Using MACE 0.3.16 with MACE-MPA-0, we determined which strain along [010] under uniaxial stress brings the uniaxial stress of TaVIn2O8 (Amm2) to -2.61 GPa, allowing a deviation of 0.30 GPa. Runs are available at -2.4, -1.2, +1.2 and +2.4 % and at no other settings.

Starting at +2.4 %, we obtain 3.04 GPa.

The value obtained so far is too high. Since more stretching needs more tensile stress, the next run was made at -1.2 %, which gives -1.37 GPa.

A linear estimate based on the last two points places the target near -2.2 %. We therefore ran at -2.4 %, the closest setting available, and obtained -2.68 GPa.

This lies within the tolerance, and the search ends here.